Which of 15 crystals of three elements had a band gap of 4.2 eV, within 0.2 eV? The band gap was calculated for one candidate at a time with G0W0@PBE in ABINIT 10.8.3. All crystal structures had been relaxed beforehand using r2SCAN+D3(BJ). The known mean atomic mass of the candidates is shown in the following table.

```
candidate  structure  mean atomic mass (u)
HfSnS4          P3m1                    71
ZrSnSe4        P-3m1                    88
ZnH2O2         P-3m1                    20
ZrSnS4         P-3m1                    56
HfPtS4          P2/m                    84
MgH2O2         P-3m1                    12
HfPtS4          P3m1                    84
MoTeS         P6_3mc                    85
BiTeCl        P6_3mc                   124
WTeS          P6_3mc                   114
CdH2O2         P-3m1                    29
ZrHfS4          P3m1                    66
HfSnSe4        P-3m1                   102
ZrPtS4          P2/m                    69
AlPS4           I222                    31
```

Earlier results for crystals of three elements showed that those with a higher mean atomic mass mostly had a smaller band gap, and this guided the choice. The first candidate was BiTeCl, with a band gap of 1.8 eV. Too low, and the search moved to a lower mean atomic mass, choosing HfPtS4 (P2/m) (84 u), which gave 1.5 eV. Contrary to the rule of thumb, HfPtS4 (P2/m) took the value further from the target. The mean atomic mass alone did not decide the outcome, and the search continued. Since the value was below the target, AlPS4 was tried next, with a lower mean atomic mass of 31 u. The result was 4.3 eV. With that result, the search had found its crystal after three runs.